One candidate at a time, PET-OMat-S calculations in UPET give the shear modulus of 8 crystals that contain nitrogen, until one reaches 77.75 GPa within 3.00 GPa. Earlier calculations give the formation energy of each candidate:

| candidate | structure | formation energy (eV/atom) |
|---|---|---|
| ZrHf2C2N | P2/m | -1.32 |
| ZrHf2CN2 | Imm2 | -1.58 |
| AlGa3In2N6 | Cm | -0.44 |
| YScAl4N6 | Cm | -1.50 |
| ZrHf2Cr3N6 | Amm2 | -1.12 |
| ZrCrN2 | P-3m1 | -0.89 |
| Hf4CN2 | I4/mmm | -1.37 |
| InBPN | R3m | -0.19 |

Within crystals that contain nitrogen, earlier results link a higher formation energy to a lower shear modulus in most cases. This points the search to the next candidate.

1. First comes InBPN, whose shear modulus is 66.29 GPa.
2. The result is below the target. We turn to ZrCrN2, whose formation energy is lower at -0.89 eV/atom, and obtain 121.24 GPa.
3. A straight line through the last two results puts the target at a formation energy of about -0.34 eV/atom. Of the remaining candidates, AlGa3In2N6 comes nearest, with -0.44 eV/atom, and it gives 87.02 GPa.

No crystal meeting the condition was found in three runs. Taken together with the guiding rule, the results narrow the wanted formation energy to the interval between -0.44 eV/atom and -0.19 eV/atom. The untried candidates all lie outside it, so the search ends. The closest value obtained was 87.02 GPa, for AlGa3In2N6.